The aim is to find the strain along [11-20] under uniaxial stress at which Sb2Te3 (R-3m) has a volume per atom of 31.293 Å³, to within 0.020 Å³. Calculations were carried out with PBE+D3(BJ) in VASP 6.6.1. Only the following settings can be computed: -1.5, -0.75, 0, +0.75 and +1.5 %.

The value obtained at 0 %, the starting point, is 31.450 Å³. So far the value is too high. It is known that stretching a crystal usually gives it more volume. The search therefore continues with -0.75 %, and the result is 31.372 Å³. Fitting a straight line to the two most recent points suggests about -1.51 %. The closest setting that can be used is -1.5 %, where the result is 31.287 Å³. This value meets the target within the tolerance, and the search is therefore complete.

For reference, the runs are summarised below in the order of their execution.

```
strain (%)  volume per atom (Å³)
0                         31.450
-0.75                     31.372
-1.5                      31.287
```